Screening crystals of three elements by their cohesive energy

This section shows how to search a set of 11 crystals of three elements for a cohesive energy of 3.379 eV/atom, within 0.090 eV/atom. The cohesive energy of each candidate is calculated in turn with RPA@HF in VASP. The crystal structures used here had previously been relaxed with r2SCAN+D3(BJ).

Before we begin, we collect the known values of mean atomic mass for all candidates in a table.

| candidate | structure | mean atomic mass (u) |
|---|---|---|
| CSO | R3m | 20.0 |
| Si2TeS3 | Cm | 46.7 |
| SbTeI | P3m1 | 125.4 |
| SnSeS | P2/m | 76.6 |
| BiTeI | P3m1 | 154.5 |
| PTeI | P3m1 | 95.2 |
| SiSeS | P2/m | 46.4 |
| SiTeS | Ima2 | 62.6 |
| TeCO | R3m | 51.9 |
| AsTeI | P3m1 | 109.8 |
| SeCO | R3m | 35.7 |

Among crystals of three elements, a higher mean atomic mass has mostly gone together with a lower cohesive energy in earlier results. This helps us decide which candidate to try next. The first candidate is CSO, with a calculated cohesive energy of 4.457 eV/atom. The result exceeds the target. Following the rule of thumb, we move to a higher mean atomic mass and calculate SnSeS, whose mean atomic mass is 76.6 u. The result is 2.987 eV/atom. A linear estimate from the last two results suggests a mean atomic mass of roughly 61.5 u. Among those left, SiTeS is the nearest, at 62.6 u. Its result is 3.365 eV/atom. Its value matches the target of 3.379 eV/atom within the tolerance, so this crystal is the one we sought.